The question was which of 9 crystals that contain germanium has a maximum zone-centre phonon frequency without LO shift of 284.32 cm⁻¹, within 20.00 cm⁻¹. The maximum zone-centre phonon frequency without LO shift had to be calculated with r2SCAN in the unnamed code for one candidate at a time.

Earlier calculations provide the mean nearest-neighbour distance for all of the candidates, which I list here.

\begin{tabular}{lr}
\hline
candidate & mean nearest-neighbour distance (Å) \\
\hline
TaGeC2 (P6\_3mc) & 2.027 \\
SiGeO4 (P2\_1/c) & 1.781 \\
Sc2Ge2Te4Se (Cm) & 2.745 \\
Th2Ge (I4/mcm) & 3.126 \\
Mo2GeC (P-6m2) & 2.310 \\
Si3Ge (P2/m) & 2.364 \\
ZnAu2GeTe4 (I-4) & 2.670 \\
Ge7Pb (Pmm2) & 2.493 \\
TiGeN2O (Cc) & 1.798 \\
\hline
\end{tabular}

Among crystals that contain germanium, a larger mean nearest-neighbour distance has mostly gone together with a lower maximum zone-centre phonon frequency without LO shift in earlier results, and this guided the search. I began with Mo2GeC, whose maximum zone-centre phonon frequency without LO shift came out as 569.00 cm⁻¹. To bring the value down, the next crystal needed a larger mean nearest-neighbour distance. I took Sc2Ge2Te4Se, with 2.745 Å, and the result was 227.43 cm⁻¹. The last two results, taken on a straight line, point to a mean nearest-neighbour distance of about 2.673 Å. With 2.670 Å, ZnAu2GeTe4 comes nearest of the remaining candidates, and its result was 207.81 cm⁻¹. The value for ZnAu2GeTe4 departed from the target rather than approaching it. The mean nearest-neighbour distance therefore cannot be all that matters, but the search continued. To bring the value up, the next crystal needed a smaller mean nearest-neighbour distance. I took Ge7Pb, with 2.493 Å, and the result was 280.67 cm⁻¹. This is the crystal I was looking for, so the search ends here.